### Finding the share of Ga replaced by Al at which Ga2CdS4 (I-4) reaches a target band gap

To find the share of Ga replaced by Al that brings the band gap of Ga2CdS4 (I-4) to 3.344 eV (tolerance 0.030 eV), we ran a series of r2SCAN calculations in GPAW. Within this study, runs can be made at 0, 25, 50, 75 and 100 % and at no other setting.

A first calculation at 75 % results in 3.112 eV. A second run at 50 %, made because the first value was too low and the direction not yet known, yields 2.979 eV. The last step went the wrong way, so the next run was made on the other side, at 100 %. It gives 3.353 eV. This lies within the tolerance, and the search for 3.344 eV ended after three runs. Exactly 3.344 eV would follow at approximately 99.1 %, as interpolated between the runs.